The goal is a density of 4.90 g/cm³ for SiGe3 (P3m1), within 0.02 g/cm³. We vary the biaxial strain in the (0001) plane and calculate each setting with r2SCAN in VASP 6.6.1. The workflow accepts only -4.5, -3, -1.5 and 0 % as settings, so the answer has to come from this list.

At 0 %, the first calculation yields 4.64 g/cm³.

The current value is too low. Physics tells us that stretching a crystal usually lowers its density. On that basis we pick -3 % next and get 4.89 g/cm³.

That is within the tolerance, so no further runs are needed.